### Selecting crystals that contain scandium by transverse speed of sound

The transverse speed of sound of 14 crystals that contain scandium is calculated one by one with SevenNet-0 in SevenNet until one comes to 3.87 km/s within 0.09 km/s.

The following values of volume per atom come from earlier calculations on the candidates.

\begin{tabular}{lrr}
\hline
candidate & structure & volume per atom (Å³) \\
\hline
LaScO3 & cubic perovskite & 13.55 \\
ScInO3 & R-3c & 12.77 \\
Sc2Sn2O7 & C2/m & 14.93 \\
Sc6InN7 & R-3m & 11.66 \\
Sc2Os2O7 & Fd-3m & 11.25 \\
CuScO2 & R-3m & 13.05 \\
Y2Sc2ZrHfO10 & Cm & 14.90 \\
Sc2Al2SiO8 & C2/m & 10.41 \\
ScAlIn2N4 & Cmmm & 11.69 \\
ScIrSi3 & I4mm & 16.14 \\
Sc6InBiN8 & C2/m & 12.17 \\
Y6ScInN8 & C2/m & 14.24 \\
ScN & rock salt & 11.48 \\
ScAlCd4O7 & P6\_3/mmc & 14.38 \\
\hline
\end{tabular}

The candidates are crystals that contain scandium. Earlier results for crystals that contain scandium indicate that a larger volume per atom mostly comes with a lower transverse speed of sound, and this guides which candidate is tried.

Starting with Y2Sc2ZrHfO10, the calculated transverse speed of sound is 3.25 km/s.

The result falls short of the target. Next is LaScO3, whose volume per atom is smaller at 13.55 Å³, and it gives 3.88 km/s.

This crystal is the one that was looked for. No further candidates are checked.